Which of 15 crystals of space group Cm that contain tin has a shear modulus of 39 GPa, within 2 GPa? The shear modulus is calculated with PET-OMat-S in UPET, one candidate at a time.

Earlier calculations give the volume per atom of each candidate. The table lists these values.

| candidate | volume per atom (Å³) |
|---|---|
| Au3SiSn3 | 23.45 |
| GeSn6C5 | 18.26 |
| Si3GeSn4 | 28.35 |
| Li2AlGa2Sn | 19.76 |
| Si4Ge3SnC2 | 17.34 |
| Si4GeSn2C5 | 13.76 |
| Si9GeSn2 | 22.93 |
| Si3Ge5SnPb | 25.36 |
| Si3Ge8Sn2Pb | 25.69 |
| Si8GeSnC2 | 17.69 |
| Ge4SnC | 21.56 |
| Ge2SnPbAs2P2 | 22.56 |
| Sn4Se3S5 | 25.59 |
| Si5Ge8Sn3 | 24.62 |
| CdAg2SnTe3S | 32.18 |

Earlier results for crystals of space group Cm that contain tin show that those with a larger volume per atom mostly have a lower shear modulus. This guides the choice of candidate.

First comes Si4GeSn2C5. Its result is 101 GPa. The result is too high. We turn to a larger volume per atom and choose Si3Ge8Sn2Pb (25.69 Å³). It yields 33 GPa. A linear estimate from the last two results points to a volume per atom near 24.64 Å³. The closest remaining candidate is Si5Ge8Sn3 (24.62 Å³). Its result is 40 GPa. This is the crystal that was sought.